# Biaxial strain in the (100) plane as a means of setting the minimum direct gap of KLaZr2O6 (I-42m)

At which biaxial strain in the (100) plane does the minimum direct gap of KLaZr2O6 (I-42m) reach 3.547 eV, within 0.010 eV? Calculations with PBE in CP2K 2026.2 are used to answer this. Geometries were taken from an earlier relaxation with PBEsol. Calculations are available at 0, +1.5, +3 and +4.5 % and at no other settings.

At +1.5 %, the starting point, the result is 3.626 eV. The value exceeds the target, but one run alone does not reveal which way the setting should change. A second run at +4.5 % gives 3.433 eV. Drawing a straight line through the two latest points, one expects the target at roughly +2.7 %. At +3 %, the nearest setting available, the calculation gives 3.541 eV. This lies within the tolerance of the target, and the search ends after three runs.